Question: which shear strain between [001] and [110] brings the maximum zone-centre phonon frequency without LO shift of LaAlO3 (cubic perovskite) to 684.2 cm⁻¹, within 0.6 cm⁻¹? We use PBEsol calculations in VASP to find out. Pick the setting from this list: 0, +1.12, +2.25 and +3.38 %. Other values cannot be run.

We start at 0 %. The result is 680.1 cm⁻¹. The first setting was at the edge of the range. Its result is too low. The remaining settings all lie on one side of it. Next comes +1.12 %, which gives 683.8 cm⁻¹. This is close enough to 684.2 cm⁻¹. We stop after two runs.